To find a crystal among 9 crystals that contain zinc whose formation energy is -0.5150 eV/atom, within 0.0600 eV/atom, we run r2SCAN calculations in VASP for one candidate at a time. Earlier calculations provide the mean nearest-neighbour distance of each candidate, and we list these values here.

```
candidate	structure	mean nearest-neighbour distance (Å)
Zn2PbO4	Cmmm	1.977
Zn6AsP3	R-3m	2.449
Mg2ZnCdO4	P3m1	1.991
ZnCuIN	R3m	2.301
Zn3Ag3Sn2	Pmm2	2.796
Cu2ZnSnS4	Pmn2_1	2.316
ZnCd3S4	P3m1	2.465
Zn3HgTe2S2	P3m1	2.475
HfZnBi	P4/mmm	3.044
```

Earlier results help here. Among crystals that contain zinc, those whose mean nearest-neighbour distance is larger mostly have a formation energy that is higher, and this guides the choice.

1. A first calculation for Cu2ZnSnS4 yields a formation energy of -0.5754 eV/atom.
2. Since the result is too low, we move to ZnCd3S4, whose mean nearest-neighbour distance of 2.465 Å is larger. Its result is -0.8162 eV/atom.
3. Here the rule of thumb fails: ZnCd3S4 lies further from the target, which shows that the mean nearest-neighbour distance is not the only factor. Since the result is too low, we move to Zn3HgTe2S2, whose mean nearest-neighbour distance of 2.475 Å is larger. Its result is -0.5166 eV/atom.

With -0.5166 eV/atom, Zn3HgTe2S2 reaches the target of -0.5150 eV/atom, and we stop after three runs.